The aim was to identify, among 15 crystals of space group Cmmm, a crystal whose shear modulus is 76.71 GPa to within 3.00 GPa, with each candidate calculated in turn by MACE-MPA-0 in MACE 0.3.16. The following table collects the volumes per atom of the candidates, which are known from earlier calculations.

<table>
<tr><th>candidate</th><th>volume per atom (Å³)</th></tr>
<tr><td>TaAlCu</td><td>14.96</td></tr>
<tr><td>TaNb3O8</td><td>12.20</td></tr>
<tr><td>MnFe3Co2</td><td>11.51</td></tr>
<tr><td>GeSn3O8</td><td>11.81</td></tr>
<tr><td>Fe5Pt2Os</td><td>13.25</td></tr>
<tr><td>CsKFe4As4</td><td>21.01</td></tr>
<tr><td>Fe3Co4Pt</td><td>12.21</td></tr>
<tr><td>Co2NiRu</td><td>11.86</td></tr>
<tr><td>IrSnO4</td><td>11.96</td></tr>
<tr><td>TaTeO</td><td>18.77</td></tr>
<tr><td>Al2CoCuRu2</td><td>12.92</td></tr>
<tr><td>ErNbO4</td><td>13.47</td></tr>
<tr><td>ScNbO4</td><td>12.30</td></tr>
<tr><td>Ti2TaCrC4</td><td>9.90</td></tr>
<tr><td>BaSr2Hf3O9</td><td>14.42</td></tr>
</table>

Since earlier results for crystals of space group Cmmm show that a larger volume per atom mostly goes with a lower shear modulus, the candidates are chosen with this in mind.

The search starts with TaAlCu, which yields a shear modulus of 56.54 GPa. With the result below the target, we turned to Fe5Pt2Os, whose volume per atom of 13.25 Å³ is smaller, and found 80.52 GPa. On a linear estimate from the two most recent results, the target corresponds to a volume per atom near 13.52 Å³. The closest remaining candidate is ErNbO4, at 13.47 Å³. Its result is 77.09 GPa. As this value agrees with 76.71 GPa within the tolerance, this is the crystal sought, and the search ends here.